The volume per atom of crystals that contain zirconium and a search for a target value

We search 14 crystals that contain zirconium for one with a volume per atom of 15.418 Å³. A deviation of up to 0.500 Å³ is accepted. Each candidate is calculated in turn with PET-OMat-S in UPET 0.3.1. The table below lists the mean atomic mass of each candidate. These values are already known.

```
candidate           mean atomic mass (u)
Zr2NbMoB8 (Pmmm)                    38.1
Zr2HfNbW4Si8 (Pm)                   88.4
ZrFePb2O6 (Fm-3m)                   65.7
ZrHfTi2O8 (I-4m2)                   41.1
ZrIn3CN3 (Pm-3m)                    61.2
Zr2VCN2 (P3m1)                      45.6
ZrHf3Nb2C3N3 (Pm)                   74.2
ZrO2 (Pca2_1)                       41.1
ZrHfGeSe6 (P3m1)                    90.7
ZrIn8 (I4/mmm)                     112.2
ZrTe (Pnma)                        109.4
ZrCo6Ge5Sn (P-6m2)                  71.3
Zr2FeCu3 (R-3m)                     71.5
Sr2ZrTaO6 (P4/mmm)                  54.3
```

Among crystals that contain zirconium, a higher mean atomic mass mostly goes with a larger volume per atom. Earlier results show this. We use it to choose the next candidate.

ZrHfTi2O8 is the first candidate. It gives a volume per atom of 12.460 Å³. Since the result is too low, the next candidate has a higher mean atomic mass. It is Sr2ZrTaO6, whose mean atomic mass is 54.3 u. The calculation gives 13.991 Å³. By a straight line through the last two results, the target lies near a mean atomic mass of 66.6 u. We take ZrFePb2O6, whose mean atomic mass of 65.7 u is closest among those left. It gives 13.493 Å³. With ZrFePb2O6, the value moved the wrong way. The rule of thumb does not hold here. The mean atomic mass alone does not decide the result. We continue. Since the result is too low, the next candidate has a higher mean atomic mass. It is ZrHf3Nb2C3N3, whose mean atomic mass is 74.2 u. The calculation gives 11.883 Å³. Against the rule of thumb, ZrHf3Nb2C3N3 moved the value away from the target. The mean atomic mass is therefore not the only thing that matters. The search proceeds. Since the result is too low, the next candidate has a higher mean atomic mass. It is ZrHfGeSe6, whose mean atomic mass is 90.7 u. The calculation gives 22.537 Å³. The result is too high. The search moves to a lower mean atomic mass. The next candidate is Zr2HfNbW4Si8, at 88.4 u. It yields 15.594 Å³. This crystal meets the target within the tolerance. No further candidates are needed.